This search seeks the share of Nb replaced by V for which the Grüneisen parameter of NbB2 (P6/mmm) equals 1.40 within 0.03. All runs are PET-OMAD-S calculations in UPET. Only the settings 0, 33.3, 66.7 and 100 % are available for calculation.

The search starts at 0 %, which gives 2.08.

A value that is too high at the end of the range leaves only one direction open. This was the case for the first run. The next run used 66.7 %. The calculation gave 1.35.

The target lies between the results at 0 % and 66.7 %. The next run is at 33.3 %, between the two, and gives 1.42.

This is within the tolerance. The search is complete.